The aim is to find the thickness of a film with (110) faces at which the ionisation energy of GaAs (zinc blende) reaches 5.017 eV, within 0.007 eV. This is determined with PBEsol+D3(BJ) calculations in GPAW 26.7.0. The geometries were taken from earlier relaxations with r2SCAN. Runs are available at 6, 8, 10.1 and 12.1 Å and at no intermediate or further settings.

The first calculation is done at 12.1 Å and gives 4.874 eV. With the first run at the edge of the range giving too low a value, the search could only move in one direction. 10.1 Å was therefore used next and gave 4.895 eV. Since the value moved toward the target but did not reach it, the next run is at 6 Å, further in the same direction. It gives 5.016 eV. The result is within the tolerance, which ends the search. In total, three runs were needed.

The table below lists all runs described above in the order in which they were carried out.

```
thickness (Å)  ionisation energy (eV)
12.1                            4.874
10.1                            4.895
6                               5.016
```